# How I found the biaxial strain in the (001) plane for a chosen in-plane stress in SnS (Pnma)

At what biaxial strain in the (001) plane does SnS (Pnma) reach an in-plane stress of -1.23 GPa, within 0.10 GPa? I worked it out with r2SCAN calculations in the unnamed plane-wave code. The only settings I can do runs at are -3, -1.5, +1.5 and +3 %.

I started at +1.5 % and got 0.51 GPa. So far the value is too high. We know that more stretching needs more tensile stress, so the next setting I tried was -1.5 %. It gave -0.60 GPa. A straight line through the last two runs reaches the target at about -3.2 %. The nearest setting I can use is -3 %, which gives -1.30 GPa. That meets the target within the tolerance, after three runs.